The volume per atom of VAl3 (I4/mmm) was calculated with the unnamed plane-wave code at the PBEsol level for several values of the strain along [110] under uniaxial stress, until a value of 14.14 Å³ was reached within 0.01 Å³. Runs can be performed only at the settings -2.4, -1.6, -0.8 and 0 %, and no intermediate values are accessible.

At -1.6 %, a value of 14.23 Å³ was obtained. The value obtained so far was too high. Since stretching a crystal usually gives it more volume, the search moved to -2.4 %, which gave 14.14 Å³. The target of 14.14 Å³ is thus met within the tolerance, and the search was concluded after two runs.